# Finding a crystal with a set mean nearest-neighbour distance among crystals of four elements

Runs with LDA in SIESTA 5.4.2 are used to find a crystal with a mean nearest-neighbour distance of 2.618 Å, within 0.020 Å. There are 12 crystals of four elements to choose from, and they are calculated one at a time. The table below lists the known mean atomic mass of each candidate.

```json
[
  {"candidate": "ZnPbSeS", "structure": "P3m1", "mean atomic mass (u)": 96},
  {"candidate": "Ba3SrTa2O9", "structure": "P-3m1", "mean atomic mass (u)": 67},
  {"candidate": "Zr2Hf2NbN5", "structure": "Cm", "mean atomic mass (u)": 70},
  {"candidate": "TiNbSiC", "structure": "R3m", "mean atomic mass (u)": 45},
  {"candidate": "Sc2GaInSe6", "structure": "P-6m2", "mean atomic mass (u)": 75},
  {"candidate": "HfPtTe2Se2", "structure": "Pm", "mean atomic mass (u)": 131},
  {"candidate": "Ta3Ge2Sn3C4", "structure": "P3m1", "mean atomic mass (u)": 91},
  {"candidate": "Mn6GaSnC2", "structure": "P4/mmm", "mean atomic mass (u)": 54},
  {"candidate": "In5Au3Sn3Sb", "structure": "Amm2", "mean atomic mass (u)": 137},
  {"candidate": "Li2TaNbO6", "structure": "R-3", "mean atomic mass (u)": 38},
  {"candidate": "NiPtSiGe", "structure": "Pmn2_1", "mean atomic mass (u)": 89},
  {"candidate": "Al6Sb3As2P", "structure": "P3m1", "mean atomic mass (u)": 59}
]
```

For crystals of four elements, earlier results link mean atomic mass and mean nearest-neighbour distance. A higher value of one mostly comes with a higher value of the other. The choice of candidates follows this.

1. Candidate 1 is Al6Sb3As2P, with a mean nearest-neighbour distance of 2.497 Å.
2. Too low a value calls for a higher mean atomic mass. The next candidate is Sc2GaInSe6, at 75 u. The result is 2.608 Å.

This is within the tolerance. This crystal is the one sought.